For AlB2 (P6/mmm), the biaxial strain in the (0001) plane that gives a density of 3.403 g/cm³ within 0.020 g/cm³ is determined with r2SCAN, using GPAW 26.7.0. The available settings are limited to -4.5, -3, -1.5 and 0 %.

A value of 3.178 g/cm³ results from the initial run at 0 %. Because stretching a crystal usually lowers its density, and the value so far is too low, the search was moved to -1.5 %. A value of 3.270 g/cm³ was found. A straight-line estimate through the last two points gives about -3.7 %. The nearest available setting is -3 %, and it yields 3.357 g/cm³. Since the target was approached but not reached, the next run is made further on, at -4.5 %, giving 3.454 g/cm³. Between the adjacent settings -4.5 % and -3 % the result passes 3.403 g/cm³, but neither run is within the tolerance. The search therefore ends with no setting found. 3.357 g/cm³, for -3 %, is the closest value, and a straight line between the two results reaches 3.403 g/cm³ at about -3.7 %.